The maximum zone-centre phonon frequency without LO shift of 10 crystals that contain chlorine is calculated one by one with PET-OMat-S in UPET until one comes within 20.0 cm⁻¹ of 312.3 cm⁻¹. For each candidate, the volume per atom is already known from earlier calculations and is given below.

```json
[
  {"candidate": "CuAu2Br2Cl", "structure": "P3m1", "volume per atom (Å³)": 21.74},
  {"candidate": "Rb2GaTlCl6", "structure": "P4/mmm", "volume per atom (Å³)": 31.53},
  {"candidate": "Ca2NCl", "structure": "R-3m", "volume per atom (Å³)": 19.37},
  {"candidate": "AlCuAsCl", "structure": "R3m", "volume per atom (Å³)": 22.40},
  {"candidate": "K3NaCuCl6", "structure": "R-3m", "volume per atom (Å³)": 29.51},
  {"candidate": "Ba2NCl", "structure": "R-3m", "volume per atom (Å³)": 28.68},
  {"candidate": "MgCuPCl", "structure": "P4/mmm", "volume per atom (Å³)": 17.65},
  {"candidate": "Au4N3Cl3", "structure": "C2", "volume per atom (Å³)": 19.86},
  {"candidate": "LiTaNCl", "structure": "P-6m2", "volume per atom (Å³)": 13.44},
  {"candidate": "Ni4HCl", "structure": "P2/m", "volume per atom (Å³)": 12.11}
]
```

Since earlier results for crystals that contain chlorine show that those with a larger volume per atom mostly have a lower maximum zone-centre phonon frequency without LO shift, the volume per atom of each candidate offered a guide to where its maximum zone-centre phonon frequency without LO shift would lie.

Starting with MgCuPCl, the calculation gives 358.8 cm⁻¹. The result lies above the target. The next candidate therefore has a larger volume per atom: Au4N3Cl3, at 19.86 Å³, which gives 617.9 cm⁻¹. With Au4N3Cl3, the result moved in the wrong direction, so the volume per atom does not fully determine the outcome. The search continues from here. With the value too high, a candidate with a larger volume per atom follows. K3NaCuCl6, whose volume per atom is 29.51 Å³, gives 204.1 cm⁻¹. The last two results, joined by a straight line, point to a volume per atom of about 26.99 Å³. Running Ba2NCl (28.68 Å³), the nearest remaining, gives 321.5 cm⁻¹. The crystal therefore meets the condition, and no further candidates need to be checked.